**Choosing the strain along [0001] under uniaxial stress that gives In4Ni5Cu3 (P3m1) its target transverse strain**

Problem: at which strain along [0001] under uniaxial stress does the transverse strain of In4Ni5Cu3 (P3m1) reach 0.367 %, to within 0.050 %? This is answered by calculations with PBEsol in VASP 6.6.1. Calculations can only be run at the following settings: -2, -1, +1 and +2 %.

We start at +2 % and obtain -0.508 %.
The value so far is too low. Since a crystal that is stretched in one direction usually shrinks across it, the next setting to try is +1 %, which gives -0.252 %.
A straight line through the last two runs reaches the target at about -1.4 %. The nearest available setting is -1 %, which gives 0.249 %.
Continuing in the same direction, at -2 % the result is 0.498 %.
Between the neighbouring settings -2 % and -1 % the result passes 0.367 %, but neither comes within the tolerance. The best available is -1 %, giving 0.249 %. Drawing a straight line between the two results, the target would be reached at about -1.5 %.